## Search among crystals that contain tin for a target transverse speed of sound

Among 9 crystals that contain tin, one with a transverse speed of sound of 2.2 km/s is sought. The tolerance is 0.1 km/s. Calculations use PET-MAD-S 1.6 in UPET 0.3.1 and cover one candidate per run. The candidates and their known mean atomic masses are as follows.

```json
[
  {"candidate": "ScCuSn", "structure": "half-Heusler", "mean atomic mass (u)": 75.7},
  {"candidate": "Cu3AuSn4", "structure": "C2", "mean atomic mass (u)": 107.8},
  {"candidate": "Ge4Sn7C3", "structure": "R3m", "mean atomic mass (u)": 82.7},
  {"candidate": "GeSn2Pb3", "structure": "P3m1", "mean atomic mass (u)": 155.3},
  {"candidate": "Hf2Ge3SnN8", "structure": "Pm", "mean atomic mass (u)": 57.5},
  {"candidate": "AuPdSn8", "structure": "C222", "mean atomic mass (u)": 125.3},
  {"candidate": "Cu12Sn3Sb", "structure": "Fmm2", "mean atomic mass (u)": 77.5},
  {"candidate": "Ag2HgSnTe2S2", "structure": "Fmm2", "mean atomic mass (u)": 106.8},
  {"candidate": "GeSn", "structure": "wurtzite", "mean atomic mass (u)": 95.7}
]
```

Guide for the search: earlier results for crystals that contain tin. In these, the transverse speed of sound is mostly lower where the mean atomic mass is higher.

The first calculation is for AuPdSn8. The result is 1.5 km/s. Since the value is too low, Ge4Sn7C3 follows. Its mean atomic mass of 82.7 u is lower. The calculation gives 2.4 km/s. By a straight line through the last two points, the target needs a mean atomic mass of about 92.2 u. Of the remaining crystals, GeSn is closest with 95.7 u. It yields 2.2 km/s. This crystal matches the target of 2.2 km/s. The search is complete after three runs.